Films that contain oxygen: selection by minimum direct gap

The aim is to find, among 13 films that contain oxygen, one with a minimum direct gap of 5.255 eV to within 0.200 eV. Candidates are calculated one after another using PBEsol in VASP 6.6.1.

Each candidate's mean nearest-neighbour distance, from earlier calculations, appears in the table below.

| candidate | crystal structure | film | mean nearest-neighbour distance (Å) |
|---|---|---|---|
| Mg2SiO4(010) | Pbam | 4.4 Å | 1.8219 |
| ZnSb2O6(001) | P4_2/mnm | 18.7 Å | 1.9772 |
| Al2Ga2GeO8(001) | C2/m | 7.6 Å | 1.8188 |
| Sr3Cd2O5(001) | – | 13 Å, Cd at the surface | 2.4087 |
| Si2Ge2SbN3O2(100) | – | 10 Å, Sb at the surface | 1.8115 |
| Li2CO3(001) | C2/c | 11.2 Å | 1.4883 |
| Sn3PbO8(100) | Cmmm | 6.8 Å | 2.0296 |
| GeSnO4(010) | Cmmm | 9.8 Å | 1.9351 |
| Al2O3(0001) | R-3c | 8.7 Å | 1.7966 |
| PbSbAsO6(11-20) | P312 | 10.3 Å | 1.9124 |
| ZnO(10-10) | wurtzite | 8.4 Å | 1.9036 |
| MgCdSnO4(010) | – | 10 Å, Mg at the surface | 2.0509 |
| TiSiO4(010) | Pmc2_1 | 15.3 Å | 1.6555 |

Earlier results for films that contain oxygen show that those with a larger mean nearest-neighbour distance mostly have a smaller minimum direct gap, and this guides the choice.

For the first candidate, Sr3Cd2O5(001), the minimum direct gap comes out as 0.899 eV. Because the last result is too low, Al2O3(0001) is chosen next for its smaller mean nearest-neighbour distance, 1.7966 Å. It yields 4.873 eV. A smaller mean nearest-neighbour distance is needed after this low result, and TiSiO4(010), at 1.6555 Å, is calculated next, giving 3.124 eV. The result for TiSiO4(010) moved away from the target, against the rule of thumb, so the mean nearest-neighbour distance is not all that determines the outcome. The search continues. Because the last result is too low, Li2CO3(001) is chosen next for its smaller mean nearest-neighbour distance, 1.4883 Å. It yields 5.159 eV. With a result of 5.159 eV, Li2CO3(001) meets the target of 5.255 eV, and the search ends after four runs.